The question is which share of Si replaced by Sn gives Si5GeN8 (Pm) a formation energy of 0.10 eV/atom, allowing 0.06 eV/atom. It is settled by PBE calculations in VASP. The data cover the settings 0, 20, 60, 80 and 100 % and no others.

A first calculation at 60 % returns -0.12 eV/atom. This is too low. A single run does not show which way to go, so a second run is made at 80 %. It gives 0.09 eV/atom. That result meets the target of 0.10 eV/atom within the tolerance, so no further runs are needed.